The task here is to find the strain along [010] under uniaxial stress that brings the uniaxial stress of ZrHfN (Cmmm) to 5.808 GPa, with a tolerance of 0.600 GPa. The answer comes from calculations with r2SCAN using the unnamed plane-wave code. Calculations are available only at the following settings: -2, -1, +1 and +2 %.

The search begins at -1 %, where the result is -3.114 GPa. The value so far is too low. Since more stretching needs more tensile stress, the next setting should lie on the side this indicates, so we try +2 %. It gives 5.695 GPa. This lies close enough to the target, and we stop here.